Among 10 crystals that contain germanium, we look for one with a band gap of 2.4 eV, within 0.1 eV. Each candidate is calculated in turn with HSEsol in VASP. Before these calculations, the crystal structures had been relaxed with PBE+D3(BJ). The candidates and their known mean atomic masses are as follows.

| candidate | mean atomic mass (u) |
|---|---|
| Ge2SnSe3S3 (P31m) | 66.3 |
| ZrGePb2O6 (Pmm2) | 67.4 |
| GeSn2Se6 (P-31m) | 87.1 |
| GeSn3Se8 (P-3m1) | 88.4 |
| ZrGePb2O6 (I4mm) | 67.4 |
| SiGeS4 (P-4m2) | 38.2 |
| ZrGePb2O6 (Amm2) | 67.4 |
| GeF4 (I4/mmm) | 29.7 |
| Cr2SiGeTe6 (R3) | 97.0 |
| GeAsSe (Pnna) | 75.5 |

Previous work on crystals that contain germanium shows that their mean atomic masses and band gaps mostly move in opposite directions, which guides the selection.

For Ge2SnSe3S3, calculated first, the result is 0.8 eV. Too low. The next candidate should have a lower mean atomic mass, so we take SiGeS4 (38.2 u). Its result is 2.4 eV. This result lies within the tolerance, which identifies the crystal being searched for.